Goal: a volume per atom of 31.6 Å³, with a tolerance of 0.5 Å³. Candidates: 16 crystals that contain tin. Method: r2SCAN+rVV10 in VASP 6.6.1, one crystal per run.

Already at hand is the mean atomic mass of every candidate:

```
candidate,structure,mean atomic mass (u)
Ge2Sn2Se3S,Pm,81
HfSiSnC,R3m,84
HfSnPbC,R3m,129
GeSnO2,I4mm,56
Si2Ge3Sn,P3m1,65
TaSn2Se4S2,P3m1,89
PtSn3Se8,P-3m1,99
SnC3,P-6m2,39
GeSn3,P-4m2,107
GeSnS3,P2_1/c,58
SnSeS,P-3m1,77
PtSn2Se3S3,Cm,85
SiSnC2,R3m,43
Ge3SnTeSe3,Pm,88
CuSn3O4,P4mm,60
Sn8Se7S,P1,96
```

For crystals that contain tin, a higher mean atomic mass has mostly come with a larger volume per atom in earlier results, and the choice uses this.

A first run on Si2Ge3Sn returns a volume per atom of 23.6 Å³. Too low. A crystal with a higher mean atomic mass comes next: GeSn3, at 107 u. It gives 31.7 Å³. The search ends here, after two runs. This crystal is the one sought.